The question for MnO (R-3m) is at which biaxial strain in the (0001) plane its volume per atom reaches 10.098 Å³, within 0.020 Å³. I am answering it with PBEsol calculations in VASP. For this question I am limited to the settings -3.6, -2.4, -1.2 and 0 %, and I cannot place runs between them.

At 0 % I get 10.403 Å³. The value so far was too high. Since stretching a crystal usually gives it more volume, I moved to -1.2 %, on the side this points to, and obtained 10.299 Å³. The linear estimate from the last two runs is about -3.5 %. At -3.6 %, the nearest setting I can use, the result is 10.089 Å³. With that, the target of 10.098 Å³ is met within the tolerance, after three runs in total.